The task is to find which of 12 crystals that contain tantalum has a Young's modulus of 451.7 GPa, to within 20.0 GPa. We work through the candidates one by one. The calculations use PET-OMat-S in UPET.

Earlier calculations give the mean nearest-neighbour distance for each candidate. They are listed in the table below.

| candidate | structure | mean nearest-neighbour distance (Å) |
|---|---|---|
| Rb2TaCl6 | Fm-3m | 2.6952 |
| Ta2W4CN5 | P3m1 | 2.1978 |
| Hf3TaSi8 | C222 | 2.6046 |
| Ta3VC4 | C2/m | 2.1812 |
| ZrTaNbN3 | P3m1 | 2.2169 |
| TaNb5As3P3 | Cm | 2.5705 |
| Hf2Ta3C5 | Immm | 2.2523 |
| Ti2TaVSi4 | Pmm2 | 2.5655 |
| Ta4VN5 | P-6m2 | 2.1983 |
| TiTaMo4 | Amm2 | 2.7188 |
| Ta2Cr3CN4 | Amm2 | 2.0957 |
| TaNi | P4/nmm | 2.5872 |

The choice was guided by earlier results for crystals that contain tantalum. In that group, those with a larger mean nearest-neighbour distance mostly have a lower Young's modulus.

1. First we calculate TiTaMo4. It gives 170.1 GPa.
2. This is too low. So we pick a crystal with a smaller mean nearest-neighbour distance: Hf2Ta3C5, with 2.2523 Å. It gives 459.0 GPa.

It meets the target within the tolerance. The search needed two runs to find this crystal.